The mean nearest-neighbour distance of Hf2GeO6 (C222) was calculated with VASP 6.6.1 at the PBE level for several values of the biaxial strain in the (100) plane, until a value of 1.8383 Å was reached within 0.0006 Å. Only the settings -1, 0, +1 and +2 % could be sampled in the calculations.

The first calculation, performed at 0 %, yielded 1.8396 Å.
The value obtained so far was too high. Since stretching a crystal usually moves its atoms apart, the search moved to -1 %, which gave 1.8365 Å.
No setting was found that meets the tolerance. The results for -1 % and 0 %, two neighbouring settings, lie on either side of 1.8383 Å. With 1.8396 Å, 0 % comes closest. Interpolating linearly between the two results gives an estimate of about -0.4 %.